Sought: the pressure at which AlGa3O6 (Cm) has a band gap of 2.626 eV, within 0.020 eV. Calculations with PBEsol in ABINIT. The available settings are limited to 0, 3, 6, 9 and 12 GPa.

Run 1 at 9 GPa: 2.982 eV. Too high. One run does not show which way to go, so a second run at 12 GPa: 3.096 eV.

A straight line through the last two results points to about −0.4 GPa. The nearest setting, 0 GPa, gives 2.624 eV. The search is complete after three runs, as this result lies within tolerance.